Which of 9 crystals of space group P-43m that contain tin has a transverse speed of sound of 2.5 km/s, within 0.1 km/s? We calculate the transverse speed of sound with PET-OMat-S in UPET 0.3.1, one candidate at a time. We already know the volume per atom of each candidate from previous calculations. The values are as follows.

\begin{tabular}{lr}
\hline
candidate & volume per atom (Å³) \\
\hline
SiSn3C4 & 14.7 \\
Zr4NiPd3Sn4 & 21.2 \\
Si3Ge4Sn & 23.7 \\
Zr4Ni3PdSn4 & 19.9 \\
SiGe4Sn3 & 27.8 \\
Si7Sn & 22.0 \\
Sc4Au4GeSn3 & 22.5 \\
V4Ni4Si3Sn & 14.5 \\
Sn3As4 & 29.1 \\
\hline
\end{tabular}

For crystals of space group P-43m that contain tin, earlier results link a larger volume per atom to a lower transverse speed of sound in most cases. We let this steer the search. We begin the search with V4Ni4Si3Sn and obtain 3.5 km/s. We need a lower value, so we choose Si7Sn, with a larger volume per atom of 22.0 Å³. Its result is 4.1 km/s. The result for Si7Sn moves away from the target, against the rule of thumb, so the volume per atom does not decide everything. Since the value lies above the target, we move to a larger volume per atom and take SiGe4Sn3, at 27.8 Å³. It yields 2.5 km/s. With this crystal the search is complete after three runs, since it is the one we are looking for.